Which of 13 crystals of space group R3m has a minimum direct gap of 0.65 eV, within 0.10 eV? This is answered by calculating the minimum direct gap of one candidate at a time, with PBEsol in CP2K. Previous calculations provide the formation energy of each candidate. They are summarised in the table below.

```json
[
  {"candidate": "RbLiTa2O6", "formation energy (eV/atom)": -2.75},
  {"candidate": "Al2B3As5", "formation energy (eV/atom)": 0.07},
  {"candidate": "YVNi2Sn2", "formation energy (eV/atom)": -0.35},
  {"candidate": "ScAlN2", "formation energy (eV/atom)": -1.50},
  {"candidate": "Ga4InP5", "formation energy (eV/atom)": -0.35},
  {"candidate": "Al2GaInP4", "formation energy (eV/atom)": -0.46},
  {"candidate": "YTaNi2Sn2", "formation energy (eV/atom)": -0.45},
  {"candidate": "Al2CS", "formation energy (eV/atom)": -0.45},
  {"candidate": "BaSrHf2O6", "formation energy (eV/atom)": -3.52},
  {"candidate": "SrZrO3", "formation energy (eV/atom)": -3.34},
  {"candidate": "YNbNi2Sn2", "formation energy (eV/atom)": -0.48},
  {"candidate": "Ga4InN5", "formation energy (eV/atom)": -0.45},
  {"candidate": "CsLiTa2O6", "formation energy (eV/atom)": -2.64}
]
```

Among crystals of space group R3m, earlier results suggest that the minimum direct gap mostly falls as the formation energy rises. The search uses this to choose the next candidate.

Al2CS is calculated first, with a result of 1.68 eV. The last result is too high, so a crystal with a higher formation energy is next: YVNi2Sn2, whose formation energy is -0.35 eV/atom. It gives 0.74 eV. With this result the search is complete. It took two runs in total.